### Screening crystals of four elements by volume per atom

The question was which of 13 crystals of four elements has a volume per atom of 10.680 Å³, to within 0.800 Å³. I calculated the volume per atom for one candidate at a time with WC in SIESTA.

The table below lists each candidate together with its mean atomic mass, known beforehand.

```
candidate	mean atomic mass (u)
BaZr2PbO6 (Amm2)	62
Al2Ga2AsP3 (Pm)	45
TaWTe3Se (Pm)	138
KNaHI (P4mm)	47
FeCoNiPd (Pmmm)	70
TiNbCN (P3m1)	42
Zr2VWO8 (Cmmm)	45
Sr2TiVO6 (P4/mmm)	37
Sc2SiGeO7 (Cm)	28
GaIn5Sb5P (Cm)	107
Sr2ZrPbO6 (P4/mmm)	57
Sr2TaBiO6 (Amm2)	66
KBa2Nb3O9 (P-3m1)	49
```

Among crystals of four elements, a higher mean atomic mass usually goes with a larger volume per atom, at least in earlier results. That steered which candidates I picked.

1. Sr2ZrPbO6 was calculated first and gave a volume per atom of 14.768 Å³.
2. Being above the target, this pointed towards a lower mean atomic mass, so I took TiNbCN next, with a mean atomic mass of 42 u, and got 10.623 Å³.

This crystal fits the target, so no further candidates needed checking.